At what pressure does the density of SnO (litharge) reach 6.5 g/cm³ within 0.1 g/cm³? Runs with r2SCAN+rVV10 in the unnamed plane-wave code settle this. Calculations are available only at -2, -1, 0, 0.9, 2.1, 9, 15, 22.5 and 30 GPa, so the answer must be chosen from these settings.

In the first run, at 9 GPa, the value obtained is 7.6 g/cm³. It is known that pressure raises the density. The present value is too high, so the search moves to 2.1 GPa and obtains 6.9 g/cm³. A straight line through the two latest results gives about -1.84 GPa for the target. The nearest available setting, -2 GPa, yields 5.9 g/cm³. The target lies between the results at -2 GPa and 2.1 GPa, so the next run is at 0 GPa, between them. It gives 6.5 g/cm³. This meets the target of 6.5 g/cm³ within the tolerance, and no further runs are needed.